## Finding the share of Hf replaced by Ti that gives Hf (fcc) a set density of states near the Fermi level

VASP calculations with PBEsol guide the search. The target is a density of states near the Fermi level of 1.40 states/eV per atom for Hf (fcc), within 0.01 states/eV per atom. We vary the share of Hf replaced by Ti. Only a fixed set of settings is available: 0, 25, 50, 75 and 100 %.

We start at 75 %. The result is 1.59 states/eV per atom. Too high. To find the direction we need a second point. At 50 % the result is 1.56 states/eV per atom. One step more in the same direction: 0 %. The result is 1.40 states/eV per atom. This is close enough. We end the search here.